# Which of the crystals that contain mercury has the wanted mean nearest-neighbour distance

I search 13 crystals that contain mercury for a mean nearest-neighbour distance of 2.76 Å, allowing 0.03 Å. One candidate at a time, I compute the mean nearest-neighbour distance with r2SCAN in VASP 6.6.1.

For every candidate the mean atomic mass is known beforehand:

```json
[
  {"candidate": "MgHg3Te4", "structure": "Pm", "mean atomic mass (u)": 142.06},
  {"candidate": "HgSe", "structure": "rock salt", "mean atomic mass (u)": 139.78},
  {"candidate": "ZnHgSb", "structure": "P4/nmm", "mean atomic mass (u)": 129.24},
  {"candidate": "Zn3Cd2HgS6", "structure": "P1", "mean atomic mass (u)": 67.83},
  {"candidate": "HgPbS2", "structure": "P3m1", "mean atomic mass (u)": 117.98},
  {"candidate": "MgZnHg2O4", "structure": "Pmmm", "mean atomic mass (u)": 69.36},
  {"candidate": "In4HgSb4Se", "structure": "Cm", "mean atomic mass (u)": 122.59},
  {"candidate": "Mn4Hg2TeSe5", "structure": "P3m1", "mean atomic mass (u)": 95.28},
  {"candidate": "GaAgHg2S4", "structure": "I-42m", "mean atomic mass (u)": 88.38},
  {"candidate": "Mg4ZnHgO6", "structure": "P-3m1", "mean atomic mass (u)": 38.27},
  {"candidate": "NaHg", "structure": "Cmcm", "mean atomic mass (u)": 111.79},
  {"candidate": "ZnCdHgSe3", "structure": "P3m1", "mean atomic mass (u)": 102.55},
  {"candidate": "KHgI3", "structure": "cubic perovskite", "mean atomic mass (u)": 124.08}
]
```

I choose using a trend from earlier results for crystals that contain mercury: where the mean atomic mass is higher, the mean nearest-neighbour distance is mostly larger as well. The first candidate is Zn3Cd2HgS6. Its mean nearest-neighbour distance is 2.39 Å. Since that falls short, I pick ZnCdHgSe3, with the higher mean atomic mass of 102.55 u. Its result is 2.56 Å. Too low. I move to a higher mean atomic mass and choose In4HgSb4Se (122.59 u), which gives 2.77 Å. The result is within the tolerance, so this is the crystal I wanted.